Matching a required lattice thermal conductivity at 300 K among crystals of three elements

The search covers 8 crystals of three elements for a lattice thermal conductivity at 300 K of 35.1 W/(m K) ± 2.0 W/(m K). Each candidate is calculated separately with PBEsol in the unnamed code.

The transverse speed of sound of each candidate is known from earlier calculations and is listed below.

```
candidate        transverse speed of sound (km/s)
Hg6SeS5 (P3m1)                              1.409
PtSnS4 (Imma)                               2.268
GeSn3O8 (C2/m)                              3.780
ZnGeAs2 (I-42d)                             2.741
Al4GaN5 (I-4)                               5.476
In7Sb6As (R3m)                              1.924
AlGa4P5 (R3m)                               3.683
HfTiO4 (Pmc2_1)                             2.345
```

For crystals of three elements, earlier results link a higher transverse speed of sound to a higher lattice thermal conductivity at 300 K in most cases. This trend guides which candidate comes next. First run: Al4GaN5, giving 94.7 W/(m K). The value is too high. ZnGeAs2, whose transverse speed of sound is lower at 2.741 km/s, gives 17.5 W/(m K). From a straight line through the last two points, the target lies at a transverse speed of sound of roughly 3.365 km/s. AlGa4P5, with 3.683 km/s, comes closest and gives 53.6 W/(m K). The search rule, applied to the data collected, narrows the required transverse speed of sound to between 2.741 km/s and 3.683 km/s. None of the candidates still untested lies inside these limits. ZnGeAs2 came closest, with 17.5 W/(m K). The search is therefore stopped without a crystal that meets the target of 35.1 W/(m K).